## Target volume per atom of TaNb5As2P4 (Imm2): search over strain along [001] under uniaxial stress

Runs with PBEsol in VASP determine at which strain along [001] under uniaxial stress the volume per atom of TaNb5As2P4 (Imm2) comes to 15.986 Å³, within 0.008 Å³. Calculations can be run at -1, -0.5, 0, +0.5 and +1 % only.

The first run, at 0 %, gives 16.057 Å³. So far the result is too high, and because stretching a crystal usually gives it more volume, the search moves to −1 %: 15.981 Å³. This meets the target within the tolerance. The search ends after two runs. Between the runs, 15.986 Å³ is reached at about −0.934 % by interpolation.